Looking for a band gap of 7.45 eV within 0.20 eV among 11 crystals that contain caesium, calculating one candidate at a time with SCAN in VASP. All geometries had been relaxed with r2SCAN before this step. For guidance, the mean atomic mass of each candidate, already known:

| candidate | structure | mean atomic mass (u) |
|---|---|---|
| CsReO4 | I4_1/amd | 63.85 |
| Cs2PtSn2S4 | Fmmm | 91.84 |
| CsInMoS4 | F-43m | 67.42 |
| Cs2LiLaF6 | Fm-3m | 52.57 |
| Cs2SeBr6 | Fm-3m | 91.58 |
| Cs4As3Cl3 | Cm | 86.28 |
| Cs2SnBr4Cl2 | I4/mmm | 86.12 |
| Cs2MoBr6 | Fm-3m | 93.47 |
| CsAgMoS4 | F-43m | 66.42 |
| CsRbGa2S4 | C2 | 60.76 |
| CsHg4As3 | P4/mmm | 145.00 |

The choice is guided by earlier results for crystals that contain caesium, where a higher mean atomic mass mostly came with a smaller band gap.

Starting with CsRbGa2S4: 3.58 eV. Below target. Next is Cs2LiLaF6, with a lower mean atomic mass (52.57 u). Result: 7.53 eV. This one fits 7.45 eV within the tolerance, so the search ends here after two runs.